This study searches 9 crystals that contain tantalum for an effective hole mass of 0.873 mₑ within 0.070 mₑ. Each candidate is evaluated in turn with PBE as implemented in the unnamed code. Previously computed values of the band gap are collected for all candidates in the following table.

| candidate | band gap (eV) |
|---|---|
| Sr2TaSbO6 (I4/m) | 1.89 |
| KSc2TaO6 (P4mm) | 1.94 |
| Ta3NbN4 (C2) | 0.49 |
| YTaPb2O6 (Amm2) | 2.84 |
| Ta2O5 (Cmmm) | 2.22 |
| Li7TaO6 (R3) | 4.44 |
| TaAgS3 (R3c) | 0.68 |
| TaInO4 (Cmmm) | 2.46 |
| NaTaS3 (R3c) | 1.05 |

Among crystals that contain tantalum, previous calculations show that a larger band gap generally accompanies a larger effective hole mass. The selection is informed by this correlation.

Li7TaO6 is calculated first and gives 1.175 mₑ. As this exceeds the target, a crystal with a smaller band gap is chosen next: TaInO4, with 2.46 eV, which gives 2.033 mₑ. For TaInO4, the value departed from the target rather than approaching it, which shows that the band gap is not the sole factor. Further candidates are considered. With the value too high, a smaller band gap is sought, and Ta3NbN4 (0.49 eV) is selected. It returns 0.176 mₑ. A linear estimate from the last two results suggests that the target corresponds to a band gap near 1.23 eV. The nearest remaining candidate is NaTaS3, with 1.05 eV, which yields 0.929 mₑ. The target is reproduced within the tolerance, and this crystal is accordingly selected.